# SiGe2Sn (Pmm2): determination of the strain along [100] under uniaxial stress that yields a specified mean nearest-neighbour distance

The aim is to find the strain along [100] under uniaxial stress at which the mean nearest-neighbour distance of SiGe2Sn (Pmm2) reaches 2.4746 Å, within 0.0007 Å. This is determined by calculations with PBEsol in Quantum ESPRESSO 7.5. Of all conceivable settings, runs are possible only at -2.4, -1.6, -0.8 and 0 %.

The first run, at 0 %, gave 2.4879 Å. As the result is too high and stretching a crystal usually moves its atoms apart, the search was moved accordingly. With -0.8 %, 2.4838 Å was obtained.

Joining the last two results by a straight line puts the target at roughly -2.60 %. At -2.4 %, the nearest available setting, the result was 2.4748 Å. The target of 2.4746 Å is thereby met within the tolerance, and the search was stopped.